# Reaching a set band gap in Al2CdSe4 (I-4) by changing the biaxial strain in the (001) plane

For Al2CdSe4 (I-4), which biaxial strain in the (001) plane brings the band gap to 2.59 eV, within 0.01 eV? We calculate it with r2SCAN, using VASP. The available runs are at -0.8, 0, +0.8 and +1.6 % only.

At +1.6 % the result is 2.53 eV. The first run used a setting at the end of the range. Its result was too low. Only settings on one side remain. The next run uses 0 %. It gives 2.65 eV. Fit a straight line to the last two results and the target lands at roughly +0.80 %. At +0.8 %, the nearest setting, we get 2.59 eV. That is inside the tolerance. No further runs are needed.

For reference, the table collects all runs from above in the order they were carried out.

```
strain (%)  band gap (eV)
1.6                  2.53
0                    2.65
0.8                  2.59
```